The share of Ta replaced by Nb required for a given density of LiTaO3 (R3c)

Calculations with PBEsol in VASP 6.6.1 are used to find the share of Ta replaced by Nb at which the density of LiTaO3 (R3c) comes to 5.430 g/cm³, allowing a deviation of 0.100 g/cm³. The available settings are restricted to 0, 25, 50, 75 and 100 %, and no intermediate values can be computed.

At 100 %, the starting point, the result is 4.673 g/cm³. The first run used a setting at one end of the available range, and its result was too low. Only settings on one side therefore remain, and the next run uses 50 %, which gives 6.062 g/cm³. A linear estimate from the last two results places the target near 73 %. The run is therefore made at 75 %, the closest setting available, and yields 5.369 g/cm³. It agrees with the target of 5.430 g/cm³ within the tolerance, which concludes the search.